Crystals that contain ruthenium: search for a given mean nearest-neighbour distance

The question was which of 17 crystals that contain ruthenium has a mean nearest-neighbour distance of 2.3725 Å, within 0.0200 Å. We calculated the mean nearest-neighbour distance for one candidate at a time with PBE in VASP 6.6.1. The table below gives the known mean atomic mass of each candidate.

\begin{tabular}{lrr}
\hline
candidate & structure & mean atomic mass (u) \\
\hline
CoNiRuSi6 & P3m1 & 43.02 \\
CdRuP2 & R3m & 68.86 \\
CuHg2Ru & P4/mmm & 141.45 \\
Ti2TaRu4Mo & P4/mmm & 97.11 \\
NiRuSiGe & P2\_1/m & 65.12 \\
FeCo2Ni2Ru & Pc & 65.36 \\
CoIrRuSi6 & Imm2 & 57.86 \\
BaCaRu2O6 & P4/mmm & 47.55 \\
Ba2LaRuO6 & R-3 & 61.06 \\
Ni3RuSi8 & Pm-3m & 41.82 \\
Al8Ag2PtRu & C2 & 60.65 \\
PdRuSiGe & P4mm & 77.05 \\
Ru2W & P-3m1 & 128.66 \\
CoRu & Cmmm & 80.00 \\
RuP2 & Immm & 54.34 \\
Li4IrRuO6 & C2 & 34.75 \\
Co2Ni2RuSi10 & Imm2 & 41.14 \\
\hline
\end{tabular}

Earlier results for crystals that contain ruthenium showed that those with a higher mean atomic mass mostly have a larger mean nearest-neighbour distance. This guided the choice of candidates.

We started with CoRu, which gave 2.5451 Å. Too high. The next candidate, RuP2, had a lower mean atomic mass of 54.34 u and came out at 2.3504 Å. Joining the last two results by a straight line gave a mean atomic mass of about 57.25 u. We took CoIrRuSi6, the nearest remaining candidate at 57.86 u, and got 2.3276 Å. This went the wrong way for CoIrRuSi6, contrary to the rule of thumb. Clearly the mean atomic mass did not account for everything, and the search continued. Since the result was too low, we chose NiRuSiGe, with a higher mean atomic mass (65.12 u). Its result was 2.3883 Å. That matched the target of 2.3725 Å, and no further crystals were checked.